Finding a crystal with a set minimum direct gap among crystals that contain boron

To find which of 9 crystals that contain boron reaches a minimum direct gap of 1.641 eV within 0.200 eV, we ran PBEsol calculations in FLEUR, one candidate at a time. The structures used here had been relaxed beforehand with PBE.

The table below gives the known mean atomic mass of each candidate.

```
candidate  structure  mean atomic mass (u)
B6P             R-3m                  13.7
B2PN             R3m                  16.7
B4P3N          P-43m                  18.8
BN          wurtzite                  12.4
B4SbAs3        P-43m                  48.7
ScInBN3        P-3m1                  35.4
AlB3N4          P3m1                  14.4
BC2N            Pmm2                  12.2
B2PN            P3m1                  16.7
```

The choice followed earlier results for crystals that contain boron, in which a higher mean atomic mass was mostly accompanied by a smaller minimum direct gap. First calculated was B2PN (P3m1), with a minimum direct gap of 0.883 eV. Too low. The next candidate, BC2N, had a lower mean atomic mass of 12.2 u and came out at 1.760 eV. This crystal met 1.641 eV, which ended the search after two runs.